# Progress on finding the biaxial strain in the (001) plane that gives Ni2Pd2SiGe3 (Pm) the wanted mean nearest-neighbour distance

At what biaxial strain in the (001) plane does the mean nearest-neighbour distance of Ni2Pd2SiGe3 (Pm) come to 2.3628 Å, within 0.0005 Å? To answer this, we ran calculations with PBEsol in VASP 6.6.1 at a sequence of settings. The set of settings we were able to run comprises -3, -2, -1 and 0 % and nothing else.

The first run, at 0 %, gave 2.3666 Å. The value obtained so far was too high, and since stretching a crystal usually moves its atoms apart, the search moved to -1 %, which gave 2.3631 Å. Since this is within the tolerance, the search was complete.